Among 14 crystals of three elements, we look for one with a density of 9.0 g/cm³, within 0.3 g/cm³. Each candidate is calculated in turn, using SevenNet-l3i5 in SevenNet 0.13.0.

We already have the mean atomic mass for all candidates. These values are listed here.

\begin{tabular}{lr}
\hline
candidate & mean atomic mass (u) \\
\hline
HfPtSi (Pnma) & 133.9 \\
GdInO3 (P3m1) & 64.0 \\
ZnRu2Ge (P4/mmm) & 85.0 \\
Zr3SiC4 (P-43m) & 43.7 \\
Fe2Co3Pt3 (P-4m2) & 109.2 \\
CoNi2B3 (Amm2) & 34.8 \\
Ti3Sn2Sb2 (C2/m) & 89.2 \\
Pt2SiGe (Pmma) & 122.7 \\
ZnAlRe2 (P4/mmm) & 116.2 \\
TiNbGe4 (F222) & 71.9 \\
TiWN2 (P3m1) & 64.9 \\
Cu2IBr (Pmc2\_1) & 83.5 \\
ZrTeO4 (Cmmm) & 47.1 \\
Cu6SnSb (P4/mmm) & 77.7 \\
\hline
\end{tabular}

In earlier results for crystals of three elements, candidates with a higher mean atomic mass have mostly had a higher density, which points the search in a useful direction.

We calculate CoNi2B3 first and obtain 7.2 g/cm³. Too low. The next candidate, ZrTeO4, has a higher mean atomic mass (47.1 u) and gives 5.6 g/cm³. The result for ZrTeO4 runs against the guide and away from the target, which shows that the mean atomic mass alone does not settle the matter. The search continues. To bring the value up, we pick Cu6SnSb, whose mean atomic mass of 77.7 u is higher. This yields 8.8 g/cm³. This is the crystal we were looking for, and the search ends here.